For ZnCdSn2O6 (R3), the question is which biaxial strain in the (0001) plane brings the band gap to 1.255 eV, within 0.008 eV. Runs with PBEsol in GPAW 26.7.0 settle it. For this question the available settings are -0.5, 0, +0.5 and +1 %, and the answer must be drawn from among them.

A first calculation at 0 % yields 1.208 eV. That lies below the target, but from one point we cannot yet tell the direction. A second run at −0.5 % gives 1.258 eV. With this result inside the tolerance, the search is complete. It took two runs.